### Tuning the lattice parameter c of Cu3Pd3Sn2 (R-3m) by pressure

The lattice parameter c of Cu3Pd3Sn2 (R-3m) is to reach 21.47 Å, within 0.04 Å, by a suitable choice of pressure. Calculations with PET-MAD-S 1.6 in UPET 0.3.1 find it. Runs are possible only at 0, 4, 8 and 16 GPa.

We begin at 0 GPa and obtain 21.81 Å. So far the result is too high, and pressure usually shortens the lattice parameters. This points to 8 GPa, which gives 21.38 Å. The results at 0 GPa and 8 GPa bracket the target. The next run is at 4 GPa, in between, and gives 21.58 Å. The target 21.47 Å falls between the results for the adjacent settings 4 GPa and 8 GPa, and neither lies within the tolerance. The closest result is 21.38 Å, for 8 GPa. A linear estimate gives about 6.2 GPa.